Crystals of four elements screened for a target shear modulus

Task: among 8 crystals of four elements, find one with a shear modulus of 113.52 GPa ± 3.00 GPa. Candidates are calculated one by one with r2SCAN in VASP 6.6.1.

For reference, the volume per atom of each candidate, known from previous calculations, is tabulated here.

| candidate | structure | volume per atom (Å³) |
|---|---|---|
| Mg2TaSb3O12 | Cmm2 | 11.28 |
| MgGeAsP | I2_12_12_1 | 23.25 |
| KMgBiH6 | P3m1 | 16.08 |
| Sr6BiAsN2 | Fm-3m | 27.56 |
| AlGaInSb3 | P6_3mc | 31.17 |
| Cd2Si2Sb3As | C2 | 28.69 |
| Nb2Co2SiGe | P-4m2 | 14.89 |
| In4GeSb2Te | I-42m | 34.00 |

Previous results show that, for crystals of four elements, the volumes per atom and shear moduli mostly move in opposite directions: a larger volume per atom goes with a lower shear modulus. The choice was made accordingly. Starting with Sr6BiAsN2, a shear modulus of 41.44 GPa is obtained. Too low. Next is Nb2Co2SiGe, whose volume per atom is smaller (14.89 Å³). Result: 113.79 GPa. Result accepted: Nb2Co2SiGe, with 113.79 GPa against a target of 113.52 GPa, after two runs in all.